# Hg2TeSe (P3m1): solving for the share of Se replaced by S at a wanted mean nearest-neighbour distance

Question: at what share of Se replaced by S does the mean nearest-neighbour distance of Hg2TeSe (P3m1) reach 2.68 Å, within 0.01 Å? I answered this with Stillinger-Weber calculations in LAMMPS. Only 0, 25, 50, 75 and 100 % can be run, and nothing in between.

The initial calculation at 100 % gives 2.60 Å. Result of the first run is too low, and it was taken at the outermost setting. The search therefore continues on the only side left, with 50 %, giving 2.63 Å. The change was in the right direction but too small. A run at 25 % gives 2.65 Å. Right direction, too short. Going further, to 0 %, gives 2.68 Å. The target was 2.68 Å, and this result is within the tolerance, which ends the search.

Each run mentioned above is listed below, in the order it was performed.

```
share replaced (%),mean nearest-neighbour distance (Å)
100,2.60
50,2.63
25,2.65
0,2.68
```